# Searching crystals that contain phosphorus for a chosen Debye temperature

There are 14 crystals that contain phosphorus to choose from, and the one wanted has a Debye temperature of 315.2 K, to within 10.0 K. Its Debye temperature is found by calculations with PET-MAD-S 1.6 in UPET 0.3.1, done for one candidate after another.

For each candidate, the volume per atom has been calculated before, and the values are given in the table below.

| candidate | structure | volume per atom (Å³) |
|---|---|---|
| Ga7As3P4 | R3 | 21.3 |
| Al3GaPN3 | P1 | 12.6 |
| Ga4As3P | P-43m | 22.2 |
| AlP | zinc blende | 20.5 |
| GaIn2AsP2 | P3m1 | 24.8 |
| Al2SbP | P-4m2 | 24.7 |
| AlGa2As2P | P1 | 22.0 |
| In6AsP5 | P3m1 | 26.1 |
| Al4As3P | P-4m2 | 22.3 |
| GaBAsP | Pmm2 | 16.7 |
| Y3InP4 | Pm-3m | 22.7 |
| AlIn5P6 | P-4m2 | 24.8 |
| Al5GaAs3P3 | Cm | 21.7 |
| In4SbAs2P | P3m1 | 29.2 |

Earlier results for crystals that contain phosphorus show that those with a larger volume per atom mostly have a lower value of the Debye temperature. This was used to guide the choice of candidates.

The first candidate is Al3GaPN3, and its Debye temperature comes out as 696.1 K.

The value is too high. The next choice is therefore AlIn5P6, which has a larger volume per atom of 24.8 Å³, and its result is 309.7 K.

With this value inside the tolerance, this crystal is the one that was looked for.